Finding the pressure that sets the volume per atom of SiGeO4 (P-3m1)

The aim is to find the pressure at which SiGeO4 (P-3m1) has a volume per atom of 18.62 Å³ within 0.04 Å³, using rigid-ion Morse calculations in LAMMPS. Runs are available only at 0, 2, 4 and 6 GPa.

We begin at 0 GPa and obtain 18.90 Å³. The result so far is too high. Since pressure lowers the volume per atom, the next run uses 2 GPa, which gives 18.60 Å³. This meets the target of 18.62 Å³ within the allowed deviation. No further runs are needed. By interpolation between runs, a value of exactly 18.62 Å³ corresponds to about 1.87 GPa.